Using UPET and PET-OMat-S, we search for the biaxial strain in its plane at which NiCl2 (single layer) reaches a film height of 2.55 Å within 0.01 Å. Calculations are available only at the following settings: -1.2, 0, +1.2 and +2.4 %.

A first calculation at 0 % returns 2.61 Å. Because the result is too high and one run gives no direction, we add a run at +1.2 %, which yields 2.58 Å. Fitting a straight line to the last two results puts the target at roughly +2.4 %. Running at +2.4 %, the nearest setting, gives 2.55 Å. With this result inside the tolerance, the search ends after three runs.